The band gap of AlInO3 (R32) should come to 2.56 eV (tolerance 0.01 eV). The biaxial strain in the (10-10) plane is varied, and each setting is calculated with PBEsol in Quantum ESPRESSO 7.5. The available settings are -2, -1, 0, +1 and +2 %, and no others can be run.

Starting at 0 %, the calculation gives 2.53 eV.
With the value below target, the next run goes to -2 % to see the trend. It gives 2.58 eV.
A straight line through the last two runs reaches the target at about -1.2 %. The nearest available setting is -1 %, which gives 2.56 eV.
That is within the tolerance of the target, so the search stops here.